At which share of Ge replaced by Si does the lattice parameter a of NdMn6Ge6 (P6/mmm) come to 5.04 Å, within 0.01 Å? This is determined below with MACE-MPA-0 in MACE 0.3.16. The settings considered here are restricted to 0, 16.7, 50, 83.3 and 100 %.

The first run, at 16.7 %, yields 5.20 Å. The value is too high. To determine which way the setting should be changed, a further run is performed at 83.3 %, which gives 5.09 Å. The previous step fell short in the right direction. The next run is therefore made at 100 %, giving 5.05 Å. The result is therefore sufficiently close to the target of 5.04 Å, and no further runs were needed.